This study addressed the strain along [11-20] under uniaxial stress required for a mean nearest-neighbour distance of 2.6054 Å in HfSnSe2S2 (P3m1), within 0.0007 Å. The mean nearest-neighbour distance was calculated with SevenNet-l3i5+D3(BJ) using SevenNet. Only the settings -2.25, -1.5, -0.75 and 0 % were available for the calculations.

A first calculation was performed at 0 % and yielded 2.6100 Å.
The result was too high, so the next setting was taken on the side indicated by the relation that stretching a crystal usually moves its atoms apart. -1.5 % was then calculated, giving 2.6010 Å.
Drawing a straight line through the last two points gave an estimate of about -0.77 %. The nearest available setting was -0.75 %, which gave 2.6053 Å.
With this value within the tolerance, the search ended.